Which of the crystals that contain phosphorus has the wanted maximum zone-centre phonon frequency without LO shift

One of 13 crystals that contain phosphorus is to be found whose maximum zone-centre phonon frequency without LO shift is 316.10 cm⁻¹, to within 40.00 cm⁻¹. rVV10 calculations in the unnamed code treat one candidate at a time.

Known beforehand is the mean atomic mass of every candidate:

```
candidate,structure,mean atomic mass (u)
ZrTiP2Cl2,Pm,45
AgBP2S6,C2,37
B6PN5,R32,14
YPbPI2,P-6m2,116
PH13C16O2,P-1,8
As3PS6,Pm,45
ScPbPCl2,P-6m2,71
GaBP2,P-6m2,36
AsP3,Cm,42
In2PN,P-6m2,69
GaAsP2Se6,R3,68
InB2PN2,Cm,33
TiInP2,P4/mmm,56
```

Since earlier results for crystals that contain phosphorus mostly pair a higher mean atomic mass with a lower maximum zone-centre phonon frequency without LO shift, the search is guided by the mean atomic mass.

The first candidate is AsP3. Its maximum zone-centre phonon frequency without LO shift comes out as 428.41 cm⁻¹.

The result is above the target. A higher mean atomic mass is needed, so ZrTiP2Cl2 (45 u) comes next and gives 366.25 cm⁻¹.

Too high, so next a crystal with a higher mean atomic mass: TiInP2, at 56 u. It gives 286.72 cm⁻¹.

This crystal meets the target 316.10 cm⁻¹, and the search ends.